The target was a density of 4.82 g/cm³ for ReMoS6 (P4/m), within 0.01 g/cm³, reached by varying the pressure. The calculations used PBE in CP2K 2026.2. Runs were possible only at 0, 2, 4, 6 and 8 GPa.

The search started at 0 GPa, which gave 4.74 g/cm³. It is known that pressure raises the density. Because the current value was too low, 2 GPa was chosen next. It gave 4.82 g/cm³. This was close enough to 4.82 g/cm³ to end the search. In total it took two runs.